# Selection of a crystal from crystals of space group P3m1 that contain phosphorus by its elastic constant C13

A crystal with an elastic constant C13 of 98 GPa, to within 1 GPa, is to be found among 9 crystals of space group P3m1 that contain phosphorus. Each candidate is calculated in turn with PBEsol in Quantum ESPRESSO. The following table lists the candidates together with their mean nearest-neighbour distance, taken from earlier calculations.

```
candidate	mean nearest-neighbour distance (Å)
CaMg2AsP	2.68
GaBPN	1.77
AlB2AsP2	2.07
AlBP2	2.08
Al2SbP	2.45
Al3AsP2	2.38
GaBP2	2.07
InBP2	2.12
Al2AsP	2.39
```

In the earlier results for crystals of space group P3m1 that contain phosphorus, the elastic constant C13 was mostly lower for crystals whose mean nearest-neighbour distance is larger. This trend guided the order in which candidates were examined. For the first candidate, InBP2, a value of 55 GPa is found. A crystal with a smaller mean nearest-neighbour distance is required, as the last value is too low. AlB2AsP2, whose mean nearest-neighbour distance is 2.07 Å, yields 98 GPa. The target 98 GPa is thereby met, so this crystal was taken as the one looked for.